So here's the problem: for GaAlSb2 (Cm), what strain along [100] under uniaxial stress gives a mean nearest-neighbour distance of 2.6595 Å, to within 0.0005 Å? We'll work it out with PET-OMAD-S calculations in UPET 0.3.1. We can only run the calculation at a fixed set of settings, namely 0, +1.2, +2.4 and +3.6 %.

The first run, at +1.2 %, gives 2.6548 Å. The value so far is too low. We know that stretching a crystal usually moves its atoms apart, so the next setting should lie on the side that corrects this. That points to +2.4 %, which gives 2.6580 Å. The last step helped but didn't get us there, so we push on to +3.6 %, which gives 2.6605 Å. The search ends without a match. Settings +2.4 % and +3.6 % are neighbours, and the target of 2.6595 Å lies between their results, but neither result is within the tolerance. The closer of the two is +3.6 %, at 2.6605 Å. Drawing a straight line between the two results, the target would be reached at about +3.1 %.